### Selecting among crystals of space group P4/mmm that contain oxygen by effective electron mass

Among 13 crystals of space group P4/mmm that contain oxygen, the search looks for one with an effective electron mass of 0.276 mₑ, within 0.020 mₑ. Each candidate is calculated separately with PBE in SIESTA. For each candidate, the band gap is already known from earlier calculations:

| candidate | band gap (eV) |
|---|---|
| LuAl2BiO6 | 2.272 |
| SrZrSnPbO6 | 1.313 |
| Sr3HfSn2O9 | 1.151 |
| La2LuScO6 | 1.446 |
| NaNbSO2 | 0.815 |
| SrCaZrSnO6 | 1.389 |
| HfTi2Pb3O9 | 1.654 |
| BaCaZr2O6 | 3.148 |
| Mg2TiSnO6 | 0.897 |
| BaHfAl2O6 | 2.031 |
| HfAl2SnO6 | 1.670 |
| Sr3Zr2HfO9 | 3.276 |
| CaZr2SnO6 | 2.562 |

Earlier results for crystals of space group P4/mmm that contain oxygen show that those with a larger band gap mostly have a larger effective electron mass. The search uses this to choose the next candidate. The search starts with Sr3Zr2HfO9, which gives 0.503 mₑ. The result lies above the target. Next is CaZr2SnO6, whose band gap of 2.562 eV is smaller, and the calculation gives 0.717 mₑ. The result for CaZr2SnO6 moved away from the target, against the rule of thumb, so band gap is not all that counts. The search continues. Since the value is above the target, a crystal with a smaller band gap is chosen next. This is Mg2TiSnO6, at 0.897 eV, and it gives 0.277 mₑ. This crystal is the one that was looked for, and the search ends after three runs.